### LaB6 (Pm-3m): matching a target minimum optical phonon frequency by adjusting the pressure

We want to find the pressure that brings the minimum optical phonon frequency of LaB6 (Pm-3m) to 199 cm⁻¹, give or take 1 cm⁻¹, using PBEsol in VASP. Runs can be done at 0, 2, 4, 6 and 8 GPa, but not at any setting in between or beyond.

Our starting point is 0 GPa, which gives 185 cm⁻¹. Starting at one end of the range gave a value below what we want. From here the search can only go one way, so we try 4 GPa. The result is 195 cm⁻¹. A linear estimate from the last two runs points to about 5.6 GPa. We use 6 GPa, the nearest setting we can run, and obtain 199 cm⁻¹. That falls close enough to 199 cm⁻¹, and the search is done.